Selecting a crystal by its minimum direct gap from among films with (010) faces

Which of the 12 films with (010) faces reaches a minimum direct gap of 1.946 eV, within 0.100 eV? The candidates are calculated in turn with PBEsol, using the unnamed plane-wave code. Values of the mean nearest-neighbour distance from earlier calculations are available for all candidates and are listed below.

```json
[
  {"candidate": "NbVO5(010)", "crystal structure": "Cm", "film": "3.7 Å", "mean nearest-neighbour distance (Å)": 1.742},
  {"candidate": "SrSnS3(010)", "crystal structure": "Pnma", "film": "7.7 Å", "mean nearest-neighbour distance (Å)": 2.515},
  {"candidate": "MgZn3O4(010)", "crystal structure": "Cm", "film": "4.9 Å", "mean nearest-neighbour distance (Å)": 1.894},
  {"candidate": "Ga5AsP4(010)", "crystal structure": "Cm", "film": "3.9 Å", "mean nearest-neighbour distance (Å)": 2.298},
  {"candidate": "In3BiS6(010)", "crystal structure": "P2_1/m", "film": "5.8 Å", "mean nearest-neighbour distance (Å)": 2.450},
  {"candidate": "SrZnO2(010)", "crystal structure": "Pnma", "film": "6.6 Å", "mean nearest-neighbour distance (Å)": 2.040},
  {"candidate": "Mg2CdSeS2(010)", "crystal structure": "Cmc2_1", "film": "3.6 Å", "mean nearest-neighbour distance (Å)": 2.402},
  {"candidate": "Mg2Cd3Te3Se2(010)", "crystal structure": "Cm", "film": "4.5 Å", "mean nearest-neighbour distance (Å)": 2.596},
  {"candidate": "SrN6(010)", "crystal structure": "Fddd", "film": "8.6 Å", "mean nearest-neighbour distance (Å)": 1.378},
  {"candidate": "TiO2(010)", "crystal structure": "Pnma", "film": "5.6 Å", "mean nearest-neighbour distance (Å)": 1.805},
  {"candidate": "Hg3SeS2(010)", "crystal structure": "Cm", "film": "6.3 Å", "mean nearest-neighbour distance (Å)": 2.512},
  {"candidate": "NaCdSb(010)", "crystal structure": "Pnma", "film": "4.7 Å", "mean nearest-neighbour distance (Å)": 2.883}
]
```

The choice is guided by earlier results for films with (010) faces, which show that those with a larger mean nearest-neighbour distance mostly have a smaller minimum direct gap.

Starting with NaCdSb(010), the minimum direct gap is found to be 0.622 eV. Too low. We move to a smaller mean nearest-neighbour distance and take Ga5AsP4(010), whose mean nearest-neighbour distance is 2.298 Å. The result is 1.907 eV. With this value the target of 1.946 eV is met within the tolerance, and this crystal is taken as the one sought.